Finding a match for a given density in crystals that contain germanium

Which of these 9 crystals that contain germanium has a density of 3.6 g/cm³, within 0.3 g/cm³? We calculate the density one candidate at a time, using LDA in GPAW. For every candidate, the mean atomic mass is known in advance. It is given below.

| candidate | mean atomic mass (u) |
|---|---|
| Ru2SiGe (Heusler) | 76 |
| Ge3Sn (P6_3mc) | 84 |
| Ta6Si2Ge (P-62m) | 135 |
| TiNbSiGe (Pm) | 60 |
| Hf2Ge2SeS (P4mm) | 102 |
| Mg3BeGe4P8 (C2) | 39 |
| Si6GeC5 (P3m1) | 25 |
| Cs2Ge2I3Br3 (Cm) | 103 |
| Ni2SiGe (Pmc2_1) | 55 |

Guide for the choice: among crystals that contain germanium, a higher mean atomic mass has mostly come with a higher density in earlier results.

1. Run 1 is TiNbSiGe. The density comes out at 6.7 g/cm³.
2. Too high. We choose Si6GeC5, with a lower mean atomic mass of 25 u. It gives 3.6 g/cm³.

That matches the target of 3.6 g/cm³. This is the crystal sought.